For SrO (rock salt), the strain along [111] under uniaxial stress is changed until the birefringence comes to -0.0038, within 0.0005. Method: r2SCAN. Program: the unnamed code. Runs are available only at -2.4, -1.6, -0.8 and 0 %.

Run 1 at 0 % gives 0.0000. The first run used the setting at the end of the range, and its value was too high. Only settings on one side remain. The next run uses -1.6 % and gives -0.0075. The last two runs, joined by a straight line, point to about -0.81 %. The closest available setting is -0.8 %, which gives -0.0037. This meets the target of -0.0038. No further runs.